Matching a set value of formation energy in a screen of crystals that contain cadmium

It was to be determined which of 9 crystals that contain cadmium has a formation energy of -0.386 eV/atom within 0.020 eV/atom. Candidates were calculated one after the other using the unnamed code at the PBEsol level. The table below gives the previously known mean atomic mass of each candidate.

| candidate | structure | mean atomic mass (u) |
|---|---|---|
| Mg5CdSe6 | Cm | 59.0 |
| Cd3Hg2Te5 | R3m | 137.6 |
| CdAgAuSiS4 | I-4 | 71.7 |
| ZnCdHgTe3 | P1 | 126.9 |
| ZnCd2HgO4 | P3m1 | 69.3 |
| Zn3CdTe4 | Pm | 102.4 |
| MgZn2Cd2Te5 | R3m | 101.8 |
| AlCd2AgTe4 | P1 | 108.8 |
| Zn2CdHgTe2Se2 | Pc | 107.1 |

Since, for crystals that contain cadmium, a higher mean atomic mass has mostly been accompanied by a higher formation energy in earlier results, candidates are chosen with this in view. The search was started with Cd3Hg2Te5. Its formation energy was found to be -0.287 eV/atom. The value exceeds the target. Accordingly, ZnCdHgTe3, whose mean atomic mass is lower at 126.9 u, was calculated next and yielded -0.304 eV/atom. Drawing a straight line through the previous two results pointed to a mean atomic mass of about 75.3 u. Among those left, CdAgAuSiS4 (71.7 u) was closest. Its result was -0.391 eV/atom. This crystal is therefore the one that was sought, and the search is ended.